Identification of a crystal of prescribed ionisation energy among films that contain silver

Among 14 films that contain silver, the one with an ionisation energy of 5.022 eV, within 0.060 eV, was sought. The ionisation energy was calculated for one candidate at a time with PBEsol in VASP. Earlier calculations have provided the mean nearest-neighbour distance for each candidate. These values are given below.

| candidate | crystal structure | film | mean nearest-neighbour distance (Å) |
|---|---|---|---|
| RbHfAgTe3(010) | P2_1/m | 8.3 Å | 2.857 |
| TaNbAg2O6(11-20) | R-3 | 5.5 Å | 1.925 |
| AgI(110) | rock salt | 6.3 Å | 2.922 |
| Li3Ag2I5(001) | – | 15 Å, Ag at the surface | 2.925 |
| InAgGe2O6(11-20) | R-3 | 10.4 Å | 1.894 |
| CuAgS(100) | Cmcm | 7.8 Å | 2.254 |
| Ga2CuAgO4(11-20) | P-6m2 | 7.5 Å | 1.901 |
| AlAgO2(010) | Pna2_1 | 3.4 Å | 1.817 |
| Ag3PS4(100) | Pmn2_1 | 15.1 Å | 2.209 |
| AgBr(001) | rock salt | 14.2 Å | 2.803 |
| BaAg2SnS4(010) | I222 | 7.1 Å | 2.479 |
| Cu2AgCl3(100) | I-4m2 | 3.8 Å | 2.250 |
| Ag2O(111) | Pn-3m | 10.9 Å | 2.040 |
| AgO(001) | I4_1/a | 11.5 Å | 2.026 |

The selection was guided by earlier results for films that contain silver, in which a larger mean nearest-neighbour distance is mostly accompanied by a lower ionisation energy.

1. For CuAgS(100), the first candidate, the calculation gave 5.549 eV.
2. The target having been exceeded, BaAg2SnS4(010) was chosen for its larger mean nearest-neighbour distance of 2.479 Å. Its calculation gave 5.644 eV.
3. Against the rule of thumb, BaAg2SnS4(010) led away from the target. The mean nearest-neighbour distance is thus not the sole factor, and further candidates were considered. As the value exceeded the target, AgI(110), whose mean nearest-neighbour distance is larger at 2.922 Å, was calculated next and gave 5.120 eV.
4. A crystal with a larger mean nearest-neighbour distance was needed after this high value, and Li3Ag2I5(001), at 2.925 Å, was calculated, giving 5.038 eV.

The search was accordingly concluded, this crystal being the one that was looked for.